Finding a crystal with a set transverse speed of sound among crystals that contain phosphorus

Which of 10 crystals that contain phosphorus reaches a transverse speed of sound of 2.2 km/s? A deviation of up to 0.1 km/s is accepted. The candidates are calculated one after the other, using PET-OMat-S in UPET. Earlier calculations give the volume per atom for every candidate. The table lists them.

```
candidate           volume per atom (Å³)
Y4PN3 (Pm-3m)                     16.976
CuAgP2Se2 (Pmc2_1)                21.585
TaCrP2 (Imm2)                     14.386
Cu3PS3 (R3c)                      17.706
K4PbP2 (R-3m)                     39.151
TaCrMo2P4 (Pmm2)                  14.324
Co2Ni4P3 (Amm2)                   10.878
Ga5InSb3P3 (Cm)                   26.137
TaNb3P4 (C2/m)                    16.533
AlGaPN (Pm)                       15.704
```

Earlier results cover crystals that contain phosphorus. Within this group, the transverse speed of sound is mostly lower when the volume per atom is larger. This trend guides the next choice. The search starts with TaCrP2. The calculated transverse speed of sound is 3.0 km/s. Since the value is too high, CuAgP2Se2 follows. Its volume per atom of 21.585 Å³ is larger. The calculation gives 1.9 km/s. A linear estimate from the last two results gives a volume per atom of about 19.622 Å³. The closest remaining candidate is Cu3PS3, with 17.706 Å³. Its result is 2.2 km/s. This crystal matches the target of 2.2 km/s. The search is complete after three runs.